Using LDA (VWN) in FLEUR MaX-R8.1, we compute the effective electron mass of 11 crystals that contain caesium one by one until a candidate reaches 0.34 mₑ within 0.01 mₑ. All calculations use structures that we first relax with PBEsol.

Earlier calculations provide the band gap of each candidate, listed in the following table.

```
candidate           structure  band gap (eV)
CsRbAgSbCl6             F-43m            1.1
CsPbI3       cubic perovskite            1.2
CsYTe2                   R-3m            1.1
CsLaS2                   R-3m            2.3
CsGeBr3      cubic perovskite            0.4
Cs2Ca2BrCl5              Cmmm            4.8
CsRbSnCl6               F-43m            2.4
Cs2LiBiBr6              Fm-3m            2.8
CsPbCl3      cubic perovskite            1.8
CsBiS2                   R-3m            1.2
CsKBr2                  P-3m1            4.0
```

For crystals that contain caesium, a larger band gap mostly goes with a larger effective electron mass in earlier results. We use this trend to choose the next candidate. Our first calculation, for CsRbSnCl6, gives 0.49 mₑ. Since the result is too high, the next candidate has a smaller band gap. CsRbAgSbCl6 (1.1 eV) gives 0.34 mₑ. This crystal fulfils the criterion, which concludes the search.